Which biaxial strain in the (001) plane puts the density of Sr2FeO3F (P4/nmm) at 4.874 g/cm³, allowing 0.005 g/cm³ either way? Runs with PBE in SIESTA 5.4.2 provide the answer. The calculations could be run only at -0.5, 0, +0.5 and +1 %.

The search begins at 0 %, which gives 4.909 g/cm³. The value stands too high at this point. Because stretching a crystal usually lowers its density, the right move is clear. The search goes to +1 %. There it finds 4.844 g/cm³. Drawing a straight line through the last two results points to about +0.54 %. The closest setting we can use is +0.5 %. It gives 4.876 g/cm³. That counts as a match for 4.874 g/cm³. The search stops after three runs.